The question here is at which share of Ta replaced by Nb the density of TaSi3C4 (P3m1) comes to 5.199 g/cm³, to within 0.080 g/cm³. Calculations with SevenNet-l3i5 in SevenNet are used to find it. The settings open to us are limited to 0, 33.3, 66.7 and 100 %, so only these can be considered.

We begin at 0 %, which gives 5.729 g/cm³. Too high at the first, end-of-range setting. That leaves settings on one side only. The next, 33.3 %, gives 5.194 g/cm³. This is within the tolerance, so the search ends here.